### The strain along [001] under uniaxial stress at which CrPtO2 (C2/m) reaches the wanted mean nearest-neighbour distance

For CrPtO2 (C2/m), we want a mean nearest-neighbour distance of 1.9939 Å (within 0.0010 Å) and ask which strain along [001] under uniaxial stress gives it. Calculations with SevenNet-l3i5 in SevenNet were used to find out. The calculations could be done at -3, -1.5, +1.5 and +3 % only.

At +3 %, the result is 2.0189 Å. Our current value is too high. From physics we expect that stretching a crystal usually moves its atoms apart. Following that, we chose +1.5 %, and it gave 2.0143 Å. We moved in the right direction, just not far enough. Going on to −3 % gives 1.9934 Å. That is within the tolerance, so the search stops here. Interpolated from our runs, the setting for exactly 1.9939 Å is about −2.89 %.